Out of 10 crystals of space group Cm that contain nitrogen, we want the one with a band gap of 1.68 eV, within 0.10 eV. Candidates are calculated in turn with LAK, using VASP. The atoms sit where a prior PBE relaxation put them.

Here is the mean atomic mass of every candidate, which we know beforehand.

\begin{tabular}{lr}
\hline
candidate & mean atomic mass (u) \\
\hline
Sc3GaInN5 & 38.9 \\
AlB2N3 & 15.1 \\
ScAlInN3 & 38.1 \\
Ga5Sb2PN2 & 65.1 \\
Ga5As2PN2 & 55.7 \\
Ga2In3As3N2 & 73.7 \\
SiGeN2O & 28.9 \\
Al4In4P7N & 49.9 \\
Al4Ga4P7N & 38.6 \\
YAlGaN3 & 37.9 \\
\hline
\end{tabular}

Among crystals of space group Cm that contain nitrogen, a higher mean atomic mass has mostly gone with a smaller band gap in earlier results. That guides which candidate we try.

The first candidate is Al4In4P7N, and its band gap comes out as 0.52 eV.

Since that is too low, we choose YAlGaN3, with a lower mean atomic mass of 37.9 u, and obtain 3.07 eV.

A linear estimate through the last two points suggests a mean atomic mass near 44.4 u. Sc3GaInN5, with 38.9 u, is the nearest candidate left, and it gives 1.69 eV.

That matches the target 1.68 eV within the tolerance, so this is the crystal we wanted.